**Finding the strain along [11-20] under uniaxial stress that gives BAs (P6_3/mmc) a chosen maximum zone-centre phonon frequency without LO shift**

This search uses LDA in VASP 6.6.1 to find the strain along [11-20] under uniaxial stress at which BAs (P6_3/mmc) reaches a maximum zone-centre phonon frequency without LO shift of 815.71 cm⁻¹ within 2.00 cm⁻¹. Keep in mind that the search is limited to the settings 0, +1.5, +3 and +4.5 %, because runs can only be carried out at these.

We begin at 0 % and obtain 843.39 cm⁻¹.

With the starting setting at one extreme and its result too high, the remaining options all lay in one direction. Following that direction, +3 % was run next and gave 819.84 cm⁻¹.

That was a step the right way, yet too small. The next run is further on, at +4.5 %, and it yields 810.09 cm⁻¹.

Neither +3 % nor +4.5 % gives a result within the tolerance, although the target of 815.71 cm⁻¹ lies between them and they are neighbours among the available settings. We therefore take +3 % as the closest, with 819.84 cm⁻¹. If the result changed linearly between the two, the target would be reached at about +3.6 %.